The question addressed is which of 11 crystals of three elements has a minimum direct gap of 1.185 eV, within 0.200 eV. The minimum direct gap is calculated one candidate at a time with HSEsol in VASP 6.6.1. Relaxation of the crystal structures was carried out earlier with PBEsol.

The following table gives the mean atomic mass, already known, for each candidate.

```
candidate         structure  mean atomic mass (u)
MgZnO2                   Pm                  30.4
NbInO4                 Cmmm                  45.3
Cd2TeSe                 R3m                 107.8
YScO3                   R3c                  36.4
Zr3TiSe8              P-43m                  79.4
SrZrO3     cubic perovskite                  45.4
BeHgS2                P-4m2                  68.4
SrClF                P4/nmm                  47.4
SnSO                  P2_13                  55.6
Ca2ZnN2              I4/mmm                  34.7
ScTaO4                P-4m2                  48.3
```

Earlier results for crystals of three elements show that those with a higher mean atomic mass mostly have a smaller minimum direct gap. This trend is used to guide the choice of candidates. A first calculation was made for SrClF, giving 7.180 eV. The last result lies above the target, which points to a crystal with a higher mean atomic mass. Cd2TeSe, at 107.8 u, produces 0.965 eV. To bring the result up, a candidate with a lower mean atomic mass is needed. The next calculation is for Zr3TiSe8, with a mean atomic mass of 79.4 u, and gives 1.067 eV. The result matches the target, 1.185 eV, and this crystal is accepted. The search is completed after three runs.